Using SIESTA 5.4.2 with LDA, we calculate the band gap of 9 crystals of space group R3m one by one until one comes to 2.84 eV, within 0.10 eV. Before these calculations, all structures were relaxed with a different method, PBEsol.

The known mean atomic mass of all candidates is listed in the following table.

```
candidate  mean atomic mass (u)
VInGe2                     77.8
Al3Ga4As7                  63.2
Al3Ga4N7                   32.7
Si3Ge2                     45.9
Y2Ni2BiSb                 104.3
GaAlAs2                    61.6
Al3Ga4P7                   41.2
MgAlGaO4                   26.4
In2AsP                     83.9
```

In earlier results for crystals of space group R3m, the mean atomic mass and the band gap mostly moved in opposite directions, with a higher mean atomic mass matching a smaller band gap. This informs which candidate comes next.

1. First, Y2Ni2BiSb: the result is 0.29 eV.
2. Since the value is below the target, we turn to Al3Ga4P7, with a lower mean atomic mass of 41.2 u. It returns 1.37 eV.
3. This is too low, so the next candidate has a lower mean atomic mass: MgAlGaO4, with 26.4 u. It gives 2.91 eV.

This is within the tolerance, so this crystal is the one sought.